### Progress on finding the shear strain between [11-20] and [1-100] that gives Y2PdPtBi2 (R3m) the wanted mean nearest-neighbour distance

Using PET-OMat-S in UPET, we searched for the shear strain between [11-20] and [1-100] that brings the mean nearest-neighbour distance of Y2PdPtBi2 (R3m) to 2.902 Å, with a tolerance of 0.001 Å. Only the settings 0, +1.12, +2.25 and +3.38 % were available for runs, and no values between them have been computed.

The first run, at 0 %, gave 2.905 Å. Since the first result was too high and had come from a setting at the edge of the range, every remaining candidate lay on a single side of it. The search moved to +2.25 %, and this run gave 2.899 Å.

From a linear estimate based on the last two runs we expected the target at about +1.1 %, so we ran at +1.12 %, the closest setting available, and obtained 2.902 Å. Since this is within the tolerance, the search was complete.

The table below lists all runs described so far, in the order in which they were made.

\begin{tabular}{lr}
\hline
strain (\%) & mean nearest-neighbour distance (Å) \\
\hline
0 & 2.905 \\
2.25 & 2.899 \\
1.12 & 2.902 \\
\hline
\end{tabular}